This section determines the pressure at which the volume per atom of AlP (zinc blende) reaches 20.2 Å³, within 0.1 Å³. The answer is obtained from PBEsol+D3 calculations in GPAW. The available runs are restricted to the settings 0, 2, 4, 6 and 8 GPa.

The initial run is made at 8 GPa and gives 18.8 Å³. As the current value is too low and pressure lowers the volume per atom, the search moves to 6 GPa. The result there is 19.1 Å³. A linear estimate from the last two runs places the target near -1.3 GPa. The closest setting available, 0 GPa, yields 20.2 Å³. This lies within the tolerance, and the search is complete after three runs.

The following table summarises every run in the order in which it was carried out.

\begin{tabular}{lr}
\hline
pressure (GPa) & volume per atom (Å³) \\
\hline
8 & 18.8 \\
6 & 19.1 \\
0 & 20.2 \\
\hline
\end{tabular}